## The band gap across crystals that contain tin and a match to the target

Here is how I searched 15 crystals that contain tin for a band gap of 2.980 eV, to within 0.100 eV. Each candidate was calculated separately with PBE in GPAW. Before these calculations I had relaxed the crystal structures with PBEsol.

For guidance I used the known mean atomic mass of each candidate, given in this table.

| candidate | structure | mean atomic mass (u) |
|---|---|---|
| Ti2SnPbO6 | P4/mmm | 51.76 |
| Sn3PbSe8 | Cmmm | 99.59 |
| Si2GeSnO8 | P321 | 31.29 |
| ZrHfSn2O8 | Pm | 52.93 |
| Na4SnO3 | Cc | 32.33 |
| Ba3MgSn4O12 | Pmm2 | 55.16 |
| Cu2SnPbTe4 | I-4 | 120.43 |
| WSnS4 | Cmmm | 71.80 |
| CaSn3 | Cu3Au type | 99.05 |
| GeSnTe2 | R3m | 111.63 |
| HfGe4SnO8 | P2/m | 51.12 |
| MgCu2SnSe4 | I-42m | 73.25 |
| K4AlAgSn2 | C2/m | 66.08 |
| Ni2HgSn | P-3m1 | 109.17 |
| Fe2SnPb | P-6m2 | 109.40 |

I chose with one rule in mind: for crystals that contain tin, earlier results show the mean atomic mass and the band gap mostly move in opposite directions, so a higher mean atomic mass points to a smaller band gap. The first candidate was Cu2SnPbTe4. Its band gap is 0.000 eV. That was too low. I tried Na4SnO3 next, with a mean atomic mass of 32.33 u, which is lower, and found 1.876 eV. As the last result was too low, the search moved to a lower mean atomic mass and took Si2GeSnO8 (31.29 u), giving 2.943 eV. So this is the crystal I was looking for, and I stopped after three runs.